The question for BaSrZr2O6 (Amm2) is at which biaxial strain in the (100) plane its minimum direct gap reaches 3.426 eV, within 0.020 eV. I am answering it with optB88-vdW calculations in SIESTA 5.4.2. The crystal structures used here had already been relaxed with PBEsol before I ran these calculations. For this question I am limited to the settings -3, -1.5, 0, +1.5 and +3 %, and I cannot place runs between them.

My first calculation was at 0 %. The result is 3.543 eV. This is too high. One run does not tell me which direction to go, so I made a second run at +1.5 %, which gives 3.630 eV. Drawing a straight line through the last two results, I estimate the target at roughly −2.0 %. I ran the closest available setting, −1.5 %, and got 3.471 eV. The linear estimate from the last two runs is about −2.3 %. At −3 %, the nearest setting I can use, the result is 3.425 eV. This meets the target: at −3 % the result is 3.425 eV, after four runs in total.